The question was at which biaxial strain in the (11-20) plane the volume per atom of Mg2PBr (R3m) comes to 26.60 Å³, within 0.07 Å³. We answered it with SevenNet-0 calculations in SevenNet. Only the settings -3, -2, -1 and 0 % can be computed.

The initial run at 0 % resulted in 27.43 Å³. So far the result is too high. It is known that stretching a crystal usually gives it more volume. The search therefore moves to −1 %. There the value is 27.13 Å³. From the last two runs, a linear estimate puts the target at about −2.8 %. The run at the nearest setting, −3 %, yielded 26.47 Å³. The runs at −3 % and −1 % enclose the target. The next run, at −2 %, gave 26.80 Å³. The search ends without a suitable setting. The neighbouring settings −3 % and −2 % bracket the target of 26.60 Å³. Both results lie outside the tolerance. The nearer result is 26.47 Å³, obtained at −3 %. Linear interpolation places the target at about −2.6 %.